# Target minimum direct gap among crystals of two elements

Among 8 crystals of two elements, we look for one with a minimum direct gap of 4.078 eV within 0.100 eV. The minimum direct gap is calculated for one candidate at a time with revPBE in PySCF. All crystal structures had previously been relaxed using r2SCAN.

The mean atomic mass is available for all candidates and appears in the following table.

<table>
<tr><th>candidate</th><th>mean atomic mass (u)</th></tr>
<tr><td>SiGe (wurtzite)</td><td>50</td></tr>
<tr><td>ZnO (rock salt)</td><td>41</td></tr>
<tr><td>ZnTe (P3m1)</td><td>96</td></tr>
<tr><td>CaO (rock salt)</td><td>28</td></tr>
<tr><td>MgO (rock salt)</td><td>20</td></tr>
<tr><td>ZnS (P3m1)</td><td>49</td></tr>
<tr><td>ZnSe (P3m1)</td><td>72</td></tr>
<tr><td>In3Ru (P4_2/mnm)</td><td>111</td></tr>
</table>

Earlier results are available for crystals of two elements. They show that the minimum direct gap mostly falls as the mean atomic mass rises, so a higher mean atomic mass points to a smaller minimum direct gap. This guides the selection. Candidate 1 is SiGe. Its minimum direct gap is 0.519 eV. This result is too low, so the next candidate should have a lower mean atomic mass. It is MgO, with a mean atomic mass of 20 u, and gives 4.871 eV. A straight line through the last two results puts the target at a mean atomic mass of about 25 u. Of the remaining candidates, CaO comes nearest, with 28 u. It gives 4.019 eV. The crystal therefore meets the target. No further candidates were examined.